### The Sommerfeld coefficient of crystals that contain gallium: a targeted search

Which of 16 crystals that contain gallium has a Sommerfeld coefficient of 2.93 mJ/(K²·mol of atoms), within 0.20 mJ/(K²·mol of atoms)? The Sommerfeld coefficient was calculated for one candidate at a time with PBEsol+DMFT in w2dynamics. The geometries were taken from an earlier relaxation performed with r2SCAN. The DMFT results are for the paramagnetic state at 600 K. The following table lists the quasiparticle mass enhancement of each candidate, taken from earlier calculations.

```
candidate	structure	mass enhancement
VGa	Cmcm	1.368
Nb2GaC	R3m	1.077
Li2GaRh	F-43m	1.055
AlGaCo2	Heusler	1.431
AlGaRh2	Heusler	1.083
Ga2Co3Sn2	Immm	1.531
Ga2Co3GeSn	C2/c	1.482
VGaNi2	Heusler	1.447
AlGaRh2	P-3m1	1.083
V2Ga	I4/mmm	1.351
Ti3Ga	Cu3Au type	1.258
Ga4NiIr3	Im-3m	1.084
MgCr4Ga	P4/nmm	1.858
GaRu3Ge2	P-6m2	1.411
AlGaRh2	R-3m	1.084
TiGa5Fe2	I4/mmm	4.108
```

For crystals that contain gallium, earlier results indicate that the Sommerfeld coefficient is mostly larger where the quasiparticle mass enhancement is larger. The choice of candidates follows this tendency.

The first candidate is Nb2GaC, whose Sommerfeld coefficient comes out as 1.11 mJ/(K²·mol of atoms). To raise the result, a candidate with a larger quasiparticle mass enhancement is needed. VGaNi2, at 1.447, gives 2.52 mJ/(K²·mol of atoms). The last two results define a straight line. It reaches the target at a quasiparticle mass enhancement of about 1.555. Among those left, Ga2Co3Sn2 is closest, at 1.531, and gives 3.14 mJ/(K²·mol of atoms). The next candidate is Ga2Co3GeSn, selected for its smaller quasiparticle mass enhancement of 1.482, since the previous value was too high. Its result is 2.99 mJ/(K²·mol of atoms). This is the crystal that was looked for, and the search concludes after four runs.